## Finding a crystal with a set work function among films that contain oxygen

Which of 8 films that contain oxygen has a work function of 3.96 eV, within 0.10 eV? The search answers this by calculating one candidate at a time with PBE in SIESTA.

Previous calculations provide the mean nearest-neighbour distance of all candidates. The table below lists them.

| candidate | crystal structure | film | mean nearest-neighbour distance (Å) |
|---|---|---|---|
| RhO2(001) | rutile | 4.6 Å | 1.9024 |
| Ba2CuO3(100) | Immm | 7.6 Å | 2.1588 |
| Ti8Co2O5(10-11) | – | 11 Å, Co at the surface | 2.0641 |
| LiO2(001) | Pnnm | 6.6 Å | 1.5757 |
| BaSrCuO3(010) | Imm2 | 4.0 Å | 2.1217 |
| VO2(001) | P4_2/mnm | 4.3 Å | 1.8137 |
| Na2PtO2(010) | Immm | 7.0 Å | 2.1505 |
| RhIrO4(100) | Cmmm | 12.8 Å | 1.9620 |

The choice of candidates is guided by earlier results. For films that contain oxygen, those with a larger mean nearest-neighbour distance mostly have a smaller work function. The first run is for Na2PtO2(010). It gives 2.74 eV. The value is below the target. The next candidate should have a smaller mean nearest-neighbour distance. Ti8Co2O5(10-11) has 2.0641 Å, and it gives 4.01 eV. The target of 3.96 eV is reached within the tolerance. This crystal is the answer, found after two runs.